Candidates: 10 films with (010) faces. Target surface energy: 2.776 J/m², within 0.070 J/m². Method: PET-MAD-S 1.6 in UPET, one candidate at a time. Known values of the mean nearest-neighbour distance, from earlier calculations, are as follows:

| candidate | crystal structure | film | mean nearest-neighbour distance (Å) |
|---|---|---|---|
| MgCd3Se2S2(010) | Cm | 6.3 Å | 2.482 |
| Pd2SiGe(010) | Pmc2_1 | 18.5 Å | 2.453 |
| Al2SbP(010) | Cm | 8.3 Å | 2.422 |
| In3Sb2As(010) | Imm2 | 20.3 Å | 2.706 |
| MgCd2HgSe4(010) | Cm | 4.3 Å | 2.550 |
| GeSnSb2Te5(010) | Cm | 12.4 Å | 2.849 |
| Ga3In2P5(010) | Cm | 6.0 Å | 2.379 |
| HfTiSi2(010) | P2_1/m | 3.7 Å | 2.513 |
| CaAg(010) | Cmcm | 22.8 Å | 3.004 |
| Sc4AlInN6(010) | Pmmn | 9.4 Å | 2.037 |

Among films with (010) faces, a larger mean nearest-neighbour distance mostly goes with a lower surface energy. Earlier results show this. The choice of candidate follows it.

1. The opening candidate, MgCd2HgSe4(010), yields 0.314 J/m².
2. This undershoots. The search turns to Sc4AlInN6(010), whose mean nearest-neighbour distance is smaller at 2.037 Å. The result is 2.771 J/m².

The result matches 2.776 J/m². This crystal is the answer.